This section follows a search among 11 crystals of space group Imma for a shear modulus of 26.4 GPa, within 4.0 GPa, in which the candidates are calculated one at a time with MACE-MPA-0+D3(BJ) in MACE. The table below gives the mean nearest-neighbour distance of every candidate, taken from earlier calculations.

```
candidate,mean nearest-neighbour distance (Å)
LaYI2O2,2.655
ZrSnS4,2.569
ZnAlGaO4,1.944
Ca3SiS,2.729
ScInN2,2.261
Y2Cu2SeSO2,2.329
ScZnAlO4,1.967
MgScGaO4,2.011
GaInCdO4,2.071
KNbWO6,2.046
Si2PbN4,1.894
```

Earlier results for crystals of space group Imma show that those with a larger mean nearest-neighbour distance mostly have a lower shear modulus. This guides the choice among the candidates.

Taking GaInCdO4 as the first candidate, we obtain a shear modulus of 45.5 GPa. As the last result is too high, we move to ScInN2, whose mean nearest-neighbour distance is larger at 2.261 Å, and obtain 119.5 GPa. Contrary to the rule of thumb, ScInN2 takes the result further from the target, which shows that the mean nearest-neighbour distance is not the only factor at work. We continue the search all the same. Since the result exceeds the target, we turn to a larger mean nearest-neighbour distance and take Ca3SiS, with 2.729 Å, which gives 17.5 GPa. Joining the last two results by a straight line suggests a mean nearest-neighbour distance of about 2.688 Å for the target. Among the crystals not yet calculated, LaYI2O2, with 2.655 Å, lies nearest, and its result is 24.9 GPa. The value lies within the tolerance, so this is the crystal the search was meant to find.